Task for SrCaTi2O6 (I-42m): tune the pressure until the band gap hits 2.73 eV, within 0.01 eV. All runs use SCAN in VASP. The structures come from an earlier relaxation with PBEsol, a different method from the one used here. The setup allows runs at 0, 2, 4 and 6 GPa and at no other settings.

We begin with 0 GPa, which yields 2.68 eV. The first run sits at an end of the available settings and comes out too low. That leaves settings on one side only. Next is 4 GPa, which gives 2.76 eV.

A straight line through the last two runs reaches the target at about 2.5 GPa. The nearest available setting is 2 GPa, and it gives 2.72 eV. That lies close enough to 2.73 eV, and the search ends after three runs.